Crystals that contain platinum: search for a set bulk modulus

The target was a bulk modulus of 187 GPa, within 3 GPa, among 12 crystals that contain platinum. Each candidate was calculated separately with SevenNet-0 in SevenNet. Values of the formation energy, taken from earlier calculations, were available for all candidates and are listed below.

```
candidate,structure,formation energy (eV/atom)
ZrAu7Pt,Imm2,-0.2718
YFeNi2Pt2,Amm2,-0.4928
Al2CoPt,P4/mmm,-0.8090
YPt6B2,P6/mmm,-0.6503
CoPtRu2Si4,Pm,-0.6506
AgPtMo2,Pmm2,0.0471
Ti4NiPt3Ge4,P-43m,-0.8369
Ni2Pt12Ru,I4/m,-0.0014
Fe2Ni4CuPt,P2/m,0.0060
ScAu7Pt,Imm2,-0.3343
Fe4Ni5Pt,P2/m,-0.0216
TiAu3Pt5,Imm2,-0.3123
```

In earlier results for crystals that contain platinum, those with a higher formation energy had mostly shown a higher bulk modulus. The candidates were selected on this basis.

The first candidate was Ti4NiPt3Ge4, with a bulk modulus of 134 GPa.

This was too low, so a crystal with a higher formation energy came next: ScAu7Pt, with -0.3343 eV/atom. It gave 132 GPa.

The result for ScAu7Pt moved away from the target, against the rule of thumb, so the formation energy was not all that counted. The search went on. Since the value was below the target, the search moved to a higher formation energy with AgPtMo2, at 0.0471 eV/atom, which gave 229 GPa.

A linear estimate through the last two results suggested a formation energy near -0.1180 eV/atom. The nearest remaining candidate, Fe4Ni5Pt at -0.0216 eV/atom, yielded 185 GPa.

This crystal met the tolerance, and the search stopped after four runs.